Screening films with (11-20) faces that contain copper for a target net spin moment per atom

PBEsol calculations in VASP, one candidate at a time, are used to find which of 11 films with (11-20) faces that contain copper reaches a net spin moment per atom of 0.215 μB within 0.030 μB. Each candidate's mean nearest-neighbour distance, taken from earlier calculations, is listed in the table.

```
candidate,crystal structure,film,mean nearest-neighbour distance (Å)
CoCuPt(11-20),P3m1,6.6 Å,2.43
Co3CuAg2(11-20),–,"8 Å, Cu at the surface",2.37
CoCuSn2(11-20),P-3m1,4.0 Å,2.49
NiCu(11-20),WC type,6.2 Å,2.38
Co2Cu(11-20),CdI2 type,6.2 Å,2.35
Co3CuPd2(11-20),–,"8 Å, Cu at the surface",2.38
CoNiCu(11-20),P3m1,4.9 Å,2.36
CrCuSe2(11-20),R3m,7.4 Å,2.37
NiCu3(11-20),R-3m,7.5 Å,2.42
Ni3Cu2Ru(11-20),–,"7 Å, Ru at the surface",2.44
CrCuS2(11-20),R3m,5.2 Å,2.23
```

For films with (11-20) faces that contain copper, earlier results link a larger mean nearest-neighbour distance mostly to a smaller net spin moment per atom. This guides the selection. First, Co3CuAg2(11-20) is calculated: 0.834 μB. The result exceeds the target. Next is CoCuSn2(11-20), with a larger mean nearest-neighbour distance of 2.49 Å, which yields 0.149 μB. This is too low, so a crystal with a smaller mean nearest-neighbour distance follows: Ni3Cu2Ru(11-20) (2.44 Å), giving 0.618 μB. No untried candidate has a mean nearest-neighbour distance between 2.44 Å and 2.49 Å, the interval implied by the results so far and by the rule guiding the search. The search therefore ends without a match. The closest result is 0.149 μB, for CoCuSn2(11-20).